Matching a required transverse speed of sound within crystals of space group R3

The search covers 10 crystals of space group R3, and ends when a candidate with a transverse speed of sound of 3.46 km/s, within 0.07 km/s, is found. Each PBEsol calculation is done in Quantum ESPRESSO.

Each candidate's mean atomic mass is available beforehand and is given in the table.

```
candidate      mean atomic mass (u)
Co3PdSi4                       49.4
Sc2AlInO6                      32.8
Mg2TiGeO6                      26.5
Ba2SrAl3Ge3H3                  55.3
AlGa2InO6                      37.7
ScAlGa2O6                      30.7
Mg2TiSnO6                      31.1
Mg2TiSiO6                      22.1
Co4Si3Ge                       49.1
ScAl5N6                        22.0
```

Candidates are picked using a trend seen in earlier results for crystals of space group R3, where a higher mean atomic mass mostly goes with a lower transverse speed of sound.

The search starts with ScAl5N6, which gives 5.33 km/s. The value is above the target. The next candidate has a higher mean atomic mass: Ba2SrAl3Ge3H3, at 55.3 u, which gives 2.97 km/s. On a linear estimate, the target corresponds to a mean atomic mass near 48.4 u. Among the remaining crystals Co4Si3Ge is closest, at 49.1 u, and its result is 3.93 km/s. A linear estimate from the last two results points to a mean atomic mass of roughly 52.1 u. The closest remaining candidate is Co3PdSi4, at 49.4 u, which gives 3.59 km/s. The search ended without a match. Going by the results so far and the rule that guided the search, the wanted crystal should have a mean atomic mass between 49.4 u and 55.3 u, but none of the untried candidates falls within that range. The closest result was that of Co3PdSi4, at 3.59 km/s.